Search among crystals with the Heusler structure that contain palladium for a target minimum optical phonon frequency

This section records a search among 14 crystals with the Heusler structure that contain palladium for one with a minimum optical phonon frequency of 102 cm⁻¹, within 2 cm⁻¹. Each candidate was calculated in turn with PBEsol in Quantum ESPRESSO. Values of the mean nearest-neighbour distance from earlier calculations are available for all candidates. They are listed here.

```
candidate	mean nearest-neighbour distance (Å)
ScPd2Sn	2.811
LiIn2Pd	2.817
HfAlPd2	2.749
HfInPd2	2.814
YInPd2	2.896
ScInPd2	2.804
YPd2Pb	2.935
LiAl2Pd	2.618
ScAlPd2	2.728
YPd2Sn	2.898
ScGaPd2	2.724
Al2CdPd	2.755
CuPd2Sn	2.698
LiPd2Sn	2.707
```

For crystals with the Heusler structure that contain palladium, earlier results indicate that a larger mean nearest-neighbour distance mostly goes with a smaller value of minimum optical phonon frequency, and I chose the candidates with this in mind. My first calculation was for LiPd2Sn. The result is 121 cm⁻¹. That is too high, so I turned next to a crystal with a larger mean nearest-neighbour distance: Al2CdPd, whose mean nearest-neighbour distance is 2.755 Å. It gives 54 cm⁻¹. The linear estimate from the last two results is a mean nearest-neighbour distance of about 2.721 Å. Among the remaining crystals, ScGaPd2 with 2.724 Å is nearest, and its result is 100 cm⁻¹. I therefore take this crystal as the answer to the search, after three runs in total.